Task: find the pressure that brings the volume per atom of Cu3AsSe3S (R3m) to 19.23 Å³ (tolerance 0.05 Å³). Method: PBEsol, program: the unnamed code. The set of settings for which results can be obtained is limited to 0, 1, 2 and 4 GPa.

The first run, at 0 GPa, gives 20.18 Å³.

With the value too high, the next setting is chosen on the side indicated by physics: pressure lowers the volume per atom. This gives 2 GPa, with the result 19.67 Å³.

Fitting a straight line to the last two runs gives roughly 3.7 GPa. The closest setting is 4 GPa, where the value is 19.23 Å³.

The deviation from the target 19.23 Å³ is within the tolerance. The search ends here.